Search for a minimum direct gap target among crystals that contain germanium

Target: minimum direct gap = 0.73 eV ± 0.07 eV. Candidates: 8 crystals that contain germanium. Method: r2SCAN in VASP 6.6.1, one candidate per run. Crystal structures were relaxed beforehand with rev-vdW-DF2.

The mean atomic mass of each candidate, known beforehand, is given in the table.

| candidate | structure | mean atomic mass (u) |
|---|---|---|
| TiGeO4 | P-4m2 | 30.75 |
| Ge4Te3S | Pm | 88.17 |
| Mg2GeSnO4 | Cm | 37.99 |
| GeBi2Sb2Se7 | P3m1 | 107.24 |
| ScGeBiTe4 | R3m | 119.57 |
| Ge2Sn2Se3S | Pm | 81.46 |
| GePbP2 | R3m | 85.44 |
| GeSnSe2 | Pmc2_1 | 87.32 |

In earlier results for crystals that contain germanium, the minimum direct gap mostly falls as the mean atomic mass rises: a higher mean atomic mass goes with a smaller minimum direct gap. The candidates are chosen accordingly.

The first run, on Ge2Sn2Se3S, yields 1.01 eV. Too high. Next: Ge4Te3S, with a higher mean atomic mass (88.17 u). Result: 0.39 eV. A linear estimate gives about 84.49 u for the mean atomic mass required. Among the candidates not yet calculated, GePbP2 is closest at 85.44 u. Its result is 0.57 eV. The search ends without a result. From the results so far and the rule that guided the search, the wanted crystal should have a mean atomic mass between 81.46 u and 85.44 u. No untried candidate lies in this range. The closest result is that of GePbP2, 0.57 eV.